### GaAlN2 (Cm): setting the band gap by biaxial strain in the (100) plane

Using GPAW 26.7.0 with GLLB-SC, we look for the biaxial strain in the (100) plane at which the band gap of GaAlN2 (Cm) comes to 4.8 eV, to within 0.1 eV. All crystal structures had been relaxed with r2SCAN before these calculations. Sampling is restricted to -0.75, 0, +0.75 and +1.5 %, with nothing in between.

At 0 %, the first run gives 4.6 eV. Since the value is too low and a single run cannot tell the direction, +1.5 % is tried next, giving 4.3 eV. A straight line through the last two runs reaches the target at about −1.00 %. The nearest available setting, −0.75 %, gives 4.8 eV. The target of 4.8 eV is met within the tolerance, and the search is complete after three runs.

Each run named in the text is listed here, earliest first.

```
strain (%)  band gap (eV)
0                     4.6
1.5                   4.3
−0.75                 4.8
```